# Finding the pressure that gives La4N2O3 (P-6m2) a desired band gap

We want to find the pressure at which La4N2O3 (P-6m2) has a band gap of 0.439 eV, to within 0.004 eV, using LAK calculations in VASP. All structures were first relaxed with PBE and then used as they were. Calculations are available only at the following settings: 0, 1.5, 3 and 4.5 GPa.

The search opens with a run at 0 GPa, which gives 0.448 eV. Starting at the limit of the range, the first run gave too high a value. The remaining settings all lie on one side of it. Of these, 1.5 GPa comes next. Its run gives 0.439 eV. With that, the target is met within the tolerance, and the search ends.